For TiSi3O8 (P3m1), we searched for the share of Si replaced by Sn at which the band gap equals 3.52 eV to within 0.09 eV, using WC as implemented in GPAW. All structures were taken from an earlier relaxation with r2SCAN. Runs could be performed only at 0, 33.3, 66.7 and 100 %.

A first run at 0 % gives 4.24 eV. Because the first run was made at an extreme setting and its value came out too high, the search can move in one direction only. With 66.7 %, the result is 3.05 eV. A straight line through the last two runs reaches the target at about 40 %. The nearest available setting is 33.3 %, which gives 3.51 eV. This is within the tolerance of the target, and the search ends here.